Setting the volume per atom of Ti4Al4NiCu3 (Pm) through the biaxial strain in the (001) plane

For Ti4Al4NiCu3 (Pm), we look for the biaxial strain in the (001) plane giving a volume per atom of 14.62 Å³, accepting results within 0.03 Å³. The calculations use PBE in VASP. No intermediate settings are available, as runs are limited to -1.5, -0.75, 0, +0.75 and +1.5 %.

The search begins with a run at +0.75 %. The result is 14.78 Å³. At this point the result is too high. It is known that stretching a crystal usually gives it more volume, so the search moves to −0.75 %, obtaining 14.47 Å³. Drawing a straight line through the two most recent points suggests about −0.02 %. The closest setting that can be used is 0 %, yielding 14.62 Å³. The result is close enough to 14.62 Å³, and the search stops here after three runs.